Dependence of the maximum zone-centre phonon frequency without LO shift of Al3Pt2 (P-3m1) on strain along [0001] under uniaxial stress

The aim is to find the strain along [0001] under uniaxial stress at which the maximum zone-centre phonon frequency without LO shift of Al3Pt2 (P-3m1) reaches 346.34 cm⁻¹, within 3.00 cm⁻¹. This is determined by calculations with r2SCAN in VASP 6.6.1. The setting can take only the values -2.4, -1.2, 0, +1.2 and +2.4 %, and no others are available for calculation.

The initial run is made at 0 % and gives 361.00 cm⁻¹. The value lies above the target. To establish the direction, a second run is made at -1.2 %, with the result 374.68 cm⁻¹. The straight line through the two most recent points crosses the target at about +1.3 %. A run at +1.2 %, the nearest available setting, gives 347.97 cm⁻¹. This result lies within the tolerance, and the search ended.